The task is to pick from 8 crystals that contain germanium one whose band gap is 0.78 eV, to within 0.10 eV. I run LAK calculations in VASP 6.6.1 for one candidate after another. Before these calculations, I relaxed the crystal structures with PBE. I use the known mean atomic mass of the candidates, given in the following table.

| candidate | structure | mean atomic mass (u) |
|---|---|---|
| Pt8Si7Ge | Cm | 114.37 |
| TiGe2O6 | C2 | 32.12 |
| Si3Ge5 | P3m1 | 55.93 |
| Zn2GeSnO6 | R3 | 41.81 |
| Mg2HgGeO4 | R3m | 48.23 |
| ZrHfGe2 | Pmmn | 103.74 |
| Ni3RuSi3Ge | Pm | 54.25 |
| HfGeO4 | P-4m2 | 52.52 |

I choose using a trend from earlier results for crystals that contain germanium: where the mean atomic mass is higher, the band gap is mostly smaller. For HfGeO4, my first candidate, I obtain 1.74 eV. Too high. I move to a higher mean atomic mass and choose Si3Ge5 (55.93 u), which gives 0.85 eV. The result is within the tolerance, so this is the crystal I wanted.